## Finding a crystal with a chosen density among crystals of space group R32

Calculations with SevenNet-l3i5 in SevenNet 0.13.0, one candidate at a time, are used to find which of 9 crystals of space group R32 has a density of 6.583 g/cm³, within 0.300 g/cm³.

For each candidate, the mean atomic mass is known in advance. It is listed here.

| candidate | mean atomic mass (u) |
|---|---|
| La3AlO6 | 53.97 |
| CeAl2PbO6 | 49.73 |
| BaZrAl2O6 | 37.85 |
| YScAl2O6 | 28.38 |
| IrRu5 | 116.26 |
| ZnSiO3 | 28.29 |
| SrZrAl2O6 | 32.88 |
| Nb3Ga2W3 | 121.21 |
| CaZrAl2O6 | 28.13 |

Among crystals of space group R32, a higher mean atomic mass mostly goes with a higher density, according to earlier results. This helps us choose the next candidate.

1. Our first choice is CaZrAl2O6, which gives 4.638 g/cm³.
2. The value falls short, which points to a crystal with a higher mean atomic mass. For CeAl2PbO6 (mean atomic mass 49.73 u) the calculation yields 7.455 g/cm³.
3. Drawing a straight line through the last two points, we expect the target near a mean atomic mass of 43.04 u. The closest remaining candidate is BaZrAl2O6, at 37.85 u, which yields 5.640 g/cm³.

At this point the search stops without a match. From the results so far and the rule that guided the search, the crystal we want should have a mean atomic mass between 37.85 u and 49.73 u, yet none of the untried candidates falls in that range. The closest result came from CeAl2PbO6, with 7.455 g/cm³.